# Searching over the pressure for a target lattice parameter b in SbAs3 (Pm)

We look for the pressure that brings the lattice parameter b of SbAs3 (Pm) to 3.9181 Å, with a tolerance of 0.0010 Å, using PBEsol calculations in VASP. Calculations are possible at 0, 0.5, 1 and 2 GPa, but not at any setting in between.

A first run at 0 GPa yields 3.9271 Å. Our value is too high. It is known that pressure usually shortens the lattice parameters, so the search continues with 1 GPa. This gives 3.9111 Å. A straight line through the last two runs reaches the target at about 0.56 GPa. The nearest available setting is 0.5 GPa, which gives 3.9175 Å. This is within the tolerance, so the search stops here.

For reference, all of the runs are collected in the following table in the order they were made.

```
pressure (GPa)   b (Å)
0               3.9271
1               3.9111
0.5             3.9175
```